This section finds the biaxial strain in the (001) plane that gives BiVO4 (I4_1/amd) a minimum direct gap of 2.688 eV. The tolerance is 0.020 eV. AM05 calculations in Quantum ESPRESSO are used. Before these calculations, all structures had been relaxed with r2SCAN. The choice of setting is limited to -2.4, -1.2, 0, +1.2 and +2.4 %.

At 0 %, the first run gives 2.579 eV. The result falls short of the target. With one point the direction is unknown, so we try +2.4 %, which gives 2.798 eV. From a straight line through the last two points, the target lies at about +1.2 %. The run at +1.2 % gives 2.692 eV. The result meets the target of 2.688 eV within the tolerance. The search ends after three runs.